Searching films that contain oxygen for a wanted ionisation energy

We are looking for a crystal among 10 films that contain oxygen whose ionisation energy is 4.728 eV to within 0.100 eV. The ionisation energy is calculated for one candidate after another, using LDA in CP2K 2026.2.

Earlier calculations already give the mean nearest-neighbour distance of each candidate, as listed in the following table.

```
candidate       crystal structure                     film  mean nearest-neighbour distance (Å)
CaMoO4(001)                I4_1/a                   11.3 Å                               1.8724
VAlO4(100)                  I-4m2                    3.7 Å                               1.7364
La2O3(0001)                 P-3m1                    6.0 Å                               2.3990
MgO(110)                rock salt                    8.8 Å                               2.0344
SnSiO4(100)                Pmn2_1                    5.9 Å                               1.7468
Mn2As2O7(110)                C2/m                    5.2 Å                               1.7558
YPO4(110)                I4_1/amd                    7.3 Å                               1.6589
LaSO(110)                    Cmce                    8.1 Å                               2.1912
MgGe3SnO8(100)                  –  10 Å, Sn at the surface                               1.8887
GeO2(001)                  rutile                    5.8 Å                               1.7716
```

Earlier results for films that contain oxygen show that those with a larger mean nearest-neighbour distance mostly have a lower ionisation energy. We used this to guide our choice of candidates.

1. Our first choice is LaSO(110), with a calculated ionisation energy of 3.673 eV.
2. The result is below the target. Following the rule of thumb, we turn to a smaller mean nearest-neighbour distance and try MgO(110) (2.0344 Å), which gives 4.745 eV.

This is the crystal we were looking for, so the search ends here after two runs.